### Setting the density of YCu4Au (F-43m) through the biaxial strain in the (001) plane

The question is at which biaxial strain in the (001) plane the density of YCu4Au (F-43m) reaches 9.83 g/cm³, within 0.02 g/cm³. I answer it with PBE calculations in VASP 6.6.1. I can run the calculations at 0, +1.5, +3 and +4.5 % and at no other settings.

At +4.5 %, the first run comes out at 9.43 g/cm³. So far the value comes out too low. I choose +3 % next because stretching a crystal usually lowers its density, and it gives 9.56 g/cm³.

A straight line through the last two results points to about −0.1 %. I run 0 %, the closest setting available, and it gives 9.83 g/cm³. That is within the tolerance, and the search stops here.